Which strain along [001] under uniaxial stress gives Al4As3PO16 (I-4) the band gap we want?

I want the band gap of Al4As3PO16 (I-4) to come to 4.34 eV, within 0.01 eV, and I search for the strain along [001] under uniaxial stress that achieves this with PBE calculations in GPAW 26.7.0. Runs are available at -3, -1.5, 0, +1.5 and +3 % and at no other setting.

I start at 0 % and get 4.41 eV. The value is above the target. With a single run I cannot tell the direction, so I try +1.5 % next and get 4.38 eV.

I fit a straight line to the last two runs and read off about +3.5 %. The run at +3 %, the nearest available setting, gives 4.34 eV. The result lies within the tolerance, so I am done after three runs.